The minimum direct gap of crystals that contain aluminium and selection of a candidate with the target value

Which of 10 crystals that contain aluminium has a minimum direct gap of 0.8 eV, within 0.1 eV, was determined by calculating the minimum direct gap of the candidates one by one with AM05 in SIESTA. Earlier calculations provide the mean nearest-neighbour distance for every candidate. These values are given below.

| candidate | mean nearest-neighbour distance (Å) |
|---|---|
| AlGa5P6 (P3m1) | 2.37 |
| AlCuS2 (I-42d) | 2.28 |
| Al2In2CdHgO8 (Pm) | 2.01 |
| AlGa5N6 (P3m1) | 1.94 |
| Al3SbP2 (P3m1) | 2.42 |
| AlInO3 (R3m) | 1.95 |
| AlGa5As6 (P3m1) | 2.47 |
| YAlO3 (R-3) | 1.98 |
| AlIn2As3 (Imm2) | 2.53 |
| AlGa4As2P3 (R3m) | 2.39 |

Among crystals that contain aluminium, a larger mean nearest-neighbour distance has been found in earlier results to go mostly with a smaller minimum direct gap, and the selection was guided accordingly.

The calculation for AlGa4As2P3, chosen as the first candidate, yielded 1.2 eV.

As the value was too high, Al3SbP2 was taken next because of its larger mean nearest-neighbour distance of 2.42 Å. A value of 0.8 eV was obtained.

Since this result lies within the tolerance, the search was concluded with this crystal.